# Worked example: choosing among films with (11-20) faces that contain phosphorus by ionisation energy

In this exercise we search among 13 films with (11-20) faces that contain phosphorus for one whose ionisation energy is 5.59 eV within 0.02 eV. Each candidate is calculated in turn with LDA in CP2K. Before these calculations, the structures were relaxed with PBE, a different method.

The band gap of every candidate is already known from earlier calculations, and the values are collected in the following table.

| candidate | crystal structure | film | band gap (eV) |
|---|---|---|---|
| AlGa2P3(11-20) | P3m1 | 5.8 Å | 0.46 |
| In3AsP2(11-20) | P3m1 | 8.5 Å | 0.97 |
| Al3InP4(11-20) | P3m1 | 9.9 Å | 1.56 |
| Ga5As2P3(11-20) | R3m | 5.9 Å | 0.37 |
| Al2Ga2PN3(11-20) | P3m1 | 8.3 Å | 0.74 |
| GaAlP2(11-20) | P3m1 | 5.8 Å | 1.09 |
| AlIn2AsP2(11-20) | P3m1 | 8.3 Å | 1.31 |
| Al3SbAsP(11-20) | P3m1 | 4.1 Å | 1.87 |
| AlP(11-20) | wurtzite | 15.5 Å | 1.83 |
| Al5AsP4(11-20) | R3m | 5.9 Å | 0.31 |
| Al2SbP(11-20) | R3m | 4.1 Å | 1.85 |
| Al2AsP(11-20) | P3m1 | 11.9 Å | 1.57 |
| AlGaPN(11-20) | P3m1 | 3.5 Å | 2.31 |

For films with (11-20) faces that contain phosphorus, earlier results indicate that band gap and ionisation energy mostly rise together: those with a larger band gap tend to have a higher ionisation energy. We let this steer the search.

The search opens with AlGa2P3(11-20), whose ionisation energy is 5.68 eV. We are above the target and therefore move to a smaller band gap. For Al5AsP4(11-20), at 0.31 eV, we find 5.59 eV. We have therefore found the crystal we were looking for, after two runs in total.